Selection of a crystal by maximum zone-centre phonon frequency without LO shift from crystals that contain aluminium

This search looked for a crystal among 12 crystals that contain aluminium whose maximum zone-centre phonon frequency without LO shift came to 555 cm⁻¹ within 20 cm⁻¹, calculating each candidate in turn with SevenNet-l3i5 in SevenNet 0.13.0. The mean atomic mass was already known for every candidate, as listed below.

```
candidate   structure  mean atomic mass (u)
AlCo3C          Pm-3m                    43
CaAl2Ga2         C2/m                    47
CaZrAl2O6         R32                    28
TaAlWMo         F-43m                   122
TaAlPb2O6        Amm2                    72
MnAlCoNi         P4mm                    50
ZrAlGa2       Heusler                    64
Al4NiPt2Ir       Pmm2                    94
LaYAl2S6          R32                    47
La3Al2RuO9     P4/mmm                    48
ScHf3Al12        P4mm                    57
AlIr        CsCl type                   110
```

For crystals that contain aluminium, earlier results showed that the maximum zone-centre phonon frequency without LO shift was mostly lower where the mean atomic mass was higher. The search made use of this.

The first candidate was Al4NiPt2Ir, with a maximum zone-centre phonon frequency without LO shift of 363 cm⁻¹.

The value lay below the target. ZrAlGa2, with a lower mean atomic mass of 64 u, was calculated next and gave 149 cm⁻¹.

Against the rule of thumb, the result for ZrAlGa2 lay further from the target than before. The mean atomic mass thus did not account for everything, and the search proceeded. Since the value was below the target, the search moved to a lower mean atomic mass with CaZrAl2O6, at 28 u, which gave 747 cm⁻¹.

A linear estimate through the last two results suggested a mean atomic mass near 40 u. The nearest remaining candidate, AlCo3C at 43 u, yielded 552 cm⁻¹.

This crystal was the one sought, and no further candidates were examined.